This example searches 11 crystals of three elements for a density of 9.355 g/cm³, within 0.300 g/cm³. Using Quantum ESPRESSO 7.5 with PBE, we calculate the candidates one by one. The table below gives the known mean atomic mass of each candidate.

| candidate | structure | mean atomic mass (u) |
|---|---|---|
| TaNb5N6 | P3m1 | 61 |
| Cu2AgPb | F-43m | 111 |
| CaCN2 | R-3m | 20 |
| Cs2PdCl6 | Fm-3m | 65 |
| ScGaN2 | Cm | 36 |
| MnFePt2 | Pmmm | 125 |
| ZrHf2C3 | P-3m1 | 81 |
| Zr2TiAl | R-3m | 64 |
| TiGeO3 | cubic perovskite | 34 |
| YNbO4 | P-4m2 | 41 |
| AuPbO2 | P6_3/mmc | 109 |

Earlier results for crystals of three elements show that those with a higher mean atomic mass mostly have a higher density, and this guides the choice of candidates.

The first candidate is Cs2PdCl6, with a density of 3.296 g/cm³. As the value falls short of the target, a crystal with a higher mean atomic mass is chosen next. This is MnFePt2, at 125 u, and the result is 14.611 g/cm³. A linear estimate from the two most recent results suggests a mean atomic mass of roughly 97 u. The closest candidate left is AuPbO2, at 109 u, which yields 9.540 g/cm³. This crystal therefore meets the target, and the search stops after three runs.